This section identifies a crystal among 11 crystals of space group R3m that contain carbon whose minimum direct gap equals 0.450 eV within 0.100 eV. Each candidate is calculated in turn with r2SCAN in the unnamed code.

The table below lists the mean atomic mass, which we know in advance for all candidates.

| candidate | mean atomic mass (u) |
|---|---|
| Sc2SeC | 45.2 |
| TiZnTeC | 63.2 |
| Si4SnC5 | 29.1 |
| LiCSN | 16.3 |
| Al2CS | 24.5 |
| Si4GeC5 | 24.5 |
| Si7SnC8 | 25.7 |
| CaPCN | 24.3 |
| ZrSi4C5 | 26.4 |
| Si4PbC5 | 38.0 |
| AgCSN | 41.5 |

The choice of candidates follows a trend seen in earlier results for crystals of space group R3m that contain carbon. In these, a higher mean atomic mass usually comes with a smaller minimum direct gap. The first candidate is Sc2SeC, whose minimum direct gap comes out at 1.023 eV. Since the result is too high, the next candidate has a higher mean atomic mass. TiZnTeC (63.2 u) gives 0.500 eV. This crystal is therefore the one we look for, and the search ends.